To find a minimum direct gap of 2.33 eV, within 0.10 eV, among 12 crystals of 5 elements, we calculate the minimum direct gap of single candidates in turn, with PBEsol in VASP. Below is the mean nearest-neighbour distance of each candidate, taken from earlier calculations.

| candidate | structure | mean nearest-neighbour distance (Å) |
|---|---|---|
| MgCdWGeO6 | R3 | 1.954 |
| NaLiHfMoO6 | R3 | 1.974 |
| TiSiGeSnO8 | Imm2 | 1.857 |
| YScTaNbO8 | P2 | 1.959 |
| KHfTiBiO6 | F-43m | 2.125 |
| Ca2MgAs2H4O10 | P-1 | 1.558 |
| KSrSiO3F | P-6m2 | 1.965 |
| BaGaBCl2O3 | P6_3/m | 1.909 |
| Ba2Ca2BiPS | I4mm | 2.936 |
| Zn2Be2Te2SeS | P3m1 | 2.361 |
| CaZrHfPbO6 | I-4 | 2.161 |
| LaScAlBiO6 | I-4 | 2.025 |

We let earlier results for crystals of 5 elements guide the choice. In those, a larger mean nearest-neighbour distance mostly came with a smaller minimum direct gap.

The first candidate is Ca2MgAs2H4O10, and its minimum direct gap comes out as 4.01 eV.

Too high, then, and so the next candidate should have a larger mean nearest-neighbour distance. We take LaScAlBiO6 (2.025 Å) and find 2.39 eV.

This value is within the tolerance, so this crystal is the one we wanted.